**Which crystal fits? A target density among crystals of space group Pmmm**

The task is to find a crystal among 13 crystals of space group Pmmm whose density is 6.9 g/cm³. A deviation of 0.3 g/cm³ is allowed. We calculate one candidate after another with SevenNet-l3i5 in SevenNet.

The table below lists the candidates with their known mean atomic mass.

```json
[
  {"candidate": "Sc3InN4", "mean atomic mass (u)": 38.21},
  {"candidate": "AlCuPbAs2", "mean atomic mass (u)": 89.51},
  {"candidate": "SiGePb2O8", "mean atomic mass (u)": 53.59},
  {"candidate": "Cu3Pd3Si2", "mean atomic mass (u)": 70.76},
  {"candidate": "ZrTi3Si4", "mean atomic mass (u)": 43.40},
  {"candidate": "AlCu3", "mean atomic mass (u)": 54.41},
  {"candidate": "Hf2SiGeO8", "mean atomic mass (u)": 48.81},
  {"candidate": "MnNi2Pt", "mean atomic mass (u)": 91.85},
  {"candidate": "HfTiO4", "mean atomic mass (u)": 48.39},
  {"candidate": "CoNiMo2", "mean atomic mass (u)": 77.38},
  {"candidate": "FeCoAuPd", "mean atomic mass (u)": 104.54},
  {"candidate": "CoNi2Pt", "mean atomic mass (u)": 92.85},
  {"candidate": "Hf3Ti5N8", "mean atomic mass (u)": 55.43}
]
```

The choice is guided by earlier results for crystals of space group Pmmm. In those, the mean atomic mass and the density mostly increase together. A higher mean atomic mass therefore points to a higher density.

The first candidate is Hf3Ti5N8. Its density comes out as 8.8 g/cm³.

Too high. We move to a lower mean atomic mass and choose Sc3InN4 (38.21 u). The result is 5.3 g/cm³.

By a straight line through the last two results, we need a mean atomic mass of about 46.08 u. HfTiO4 has 48.39 u, the nearest value left. Its result is 6.8 g/cm³.

The tolerance is met. We have found the crystal we were looking for.